Here we look for a biaxial strain in the (001) plane that brings the volume per atom of Ge3SnTeSe3 (Pm) to 26.839 Å³. The tolerance is 0.070 Å³. The runs use rev-vdW-DF2 in VASP. The calculations can be done at -1.2, 0, +1.2 and +2.4 %. No other settings are available.

Our first setting is 0 %. It gives 25.917 Å³. With the value too low, we look to what we know: stretching a crystal usually gives it more volume. This points to +2.4 %, which gives 26.819 Å³. Good, that is within the tolerance. No more runs are needed.